### Finding the number of layers that gives Ge2SeS (Pmc2_1) the band gap we want

Here is how I looked for the number of layers that brings the band gap of Ge2SeS (Pmc2_1) to 1.27 eV, within 0.02 eV. All runs used rVV10 in VASP 6.6.1. Keep in mind that the calculations can only be done at 1, 2, 3 and 4 layers.

First I tried 3 layers and got 1.10 eV. Too low, but with only one run I couldn't tell which way to move. A second run at 4 layers gave 0.95 eV. Since the last step went the wrong way, I switched to 2 layers on the other side and got 1.28 eV. This lands close enough to the target of 1.27 eV, and the search ended after three runs.